Finding the share of Si replaced by Ge at which Si (diamond) reaches a given longitudinal speed of sound

For Si (diamond), the longitudinal speed of sound depends on the share of Si replaced by Ge. The aim is a longitudinal speed of sound of 3.3 km/s, within 0.2 km/s. We calculate it with SevenNet-0 in SevenNet 0.13.0. Runs are possible at 0, 25, 50, 87.5 and 100 %, and at no other setting.

The search starts at 87.5 %, which gives 3.9 km/s. So far the value is too high. To learn which way to go, we calculate at 25 % as well. This gives 6.6 km/s.

The result moved further from the target. The next setting, 100 %, lies on the other side. There the value is 3.4 km/s. This lies within the tolerance of the target, so the search ends.